Finding the biaxial strain in the (0001) plane that gives BaTl2 (P6_3/mmc) a chosen density

For BaTl2 (P6_3/mmc), we search for the biaxial strain in the (0001) plane that gives a density of 8.99 g/cm³ within 0.01 g/cm³. The calculations use PBEsol in VASP. Only the settings 0, +0.5, +1 and +1.5 % are open to calculation.

Our first run uses 0 % and returns 9.17 g/cm³. The current result is too high. It is known that stretching a crystal usually lowers its density. The search accordingly steps to +1 %, where the value becomes 9.05 g/cm³.

From a linear estimate through the last two runs, the target lies at about +1.50 %. The closest setting we can use is +1.5 %, which gives 8.99 g/cm³. The value falls within the tolerance, and the search concludes here.